Which biaxial strain in the (0001) plane brings the in-plane stress of MgMoN2 (P6_3/mmc) to a set value?

We look for the biaxial strain in the (0001) plane that brings the in-plane stress of MgMoN2 (P6_3/mmc) to -14.6 GPa, with a tolerance of 1.0 GPa. Each run uses PBEsol in VASP 6.6.1. For this task, you pick your runs from -2, -1, +1 and +2 % and from nothing else.

The first run, at -1 %, gives -7.3 GPa. So far the result is too high. We know that more stretching needs more tensile stress. This tells us which side to search, and the next run uses -2 %, which gives -15.2 GPa. That meets the target within the tolerance. The search ends here, after two runs.